### Matching a desired formation energy within crystals that contain aluminium

Among 10 crystals that contain aluminium, we look for one with a formation energy of -0.2011 eV/atom within 0.0300 eV/atom. The formation energy is calculated for one candidate at a time with MACE-MPA-0 in MACE. The table below gives the volume per atom of each candidate. All values come from earlier calculations.

| candidate | structure | volume per atom (Å³) |
|---|---|---|
| Zr6Al2Co | P-62m | 20.017 |
| Al2In3Sb4P | R3m | 31.383 |
| ZnAlAu | half-Heusler | 18.710 |
| Al2GaBP4 | Pmm2 | 18.384 |
| AlBiO3 | R32 | 12.492 |
| AlGa2In2Sb3As2 | Cm | 29.654 |
| Sc2AlIn3N6 | P1 | 14.553 |
| LaAl2P | P6_222 | 21.762 |
| V3Al3N8 | P-6 | 12.837 |
| Al3CoPt4 | P3m1 | 14.615 |

For crystals that contain aluminium, earlier results link the volume per atom to the formation energy. Those with a larger volume per atom mostly have a higher formation energy. The search makes use of this trend.

For Al3CoPt4, the first candidate, the formation energy is -0.5674 eV/atom.

Too low a result calls for a larger volume per atom. The candidate ZnAlAu, at 18.710 Å³, gives -0.2772 eV/atom.

From a straight line through the last two results, the target lies at a volume per atom of about 19.784 Å³. The next candidate is Zr6Al2Co, with 20.017 Å³. Its result is -0.3541 eV/atom.

The value for Zr6Al2Co went the wrong way. This shows that the volume per atom is not the only factor. Since the value is too low, LaAl2P is taken next for its larger volume per atom of 21.762 Å³. The result is -0.4441 eV/atom.

LaAl2P does not follow the rule of thumb, as its result moved away from the target. Other factors besides the volume per atom play a role. Since the value is too low, AlGa2In2Sb3As2 is taken next for its larger volume per atom of 29.654 Å³. The result is -0.1958 eV/atom.

The result agrees with the target of -0.2011 eV/atom within the tolerance. This crystal is the one looked for.